Search for a target density among crystals that contain tantalum

Calculations with r2SCAN in the unnamed code are used to find, among 10 crystals that contain tantalum, one whose density equals 12.959 g/cm³ within 0.200 g/cm³. One candidate is calculated at a time. Listed below is the mean atomic mass of each candidate, which is known beforehand.

```
candidate	structure	mean atomic mass (u)
TaAl3Ag2	P4mm	79.6
Ta2AgRu	I4/mmm	142.7
BaNaTa2O6	P4/mmm	61.8
Ta3VCN3	P3m1	81.0
YTaO4	P-4m2	55.6
TaMoCS	P3m1	80.2
Ti2TaMoSi4	Pmm2	60.6
TaZn2N3	C2/m	59.0
Ta2V	I4/mmm	137.6
TaBO4	I4_1/amd	42.6
```

The choice of candidate is guided by earlier results for crystals that contain tantalum: where the mean atomic mass is higher, the density is mostly higher as well.

1. TaZn2N3 is taken first. Its density comes out as 9.367 g/cm³.
2. Too low, so the search moves to a higher mean atomic mass. Ta3VCN3, with 81.0 u, gives 12.902 g/cm³.

This value lies within the tolerance, which identifies the crystal sought. The search stops after two runs.